The question addressed here is which pressure gives Rb5ICl4 (P4/mmm) a lattice parameter c of 4.12 Å, to within 0.01 Å. Runs are carried out with PBE in CP2K 2026.2. The set of permitted settings is limited to 0, 0.5, 1 and 1.5 GPa, and any run must use one of these.

A first calculation at 0 GPa returns 4.23 Å. It is known that pressure usually shortens the lattice parameters. With the present value too high, the search therefore moves to 1 GPa, which returns 4.15 Å. Fitting a straight line to the last two results puts the target at roughly 1.38 GPa. The closest setting that can be used is 1.5 GPa, and it gives 4.12 Å. This falls within tolerance, so the search is complete after three runs.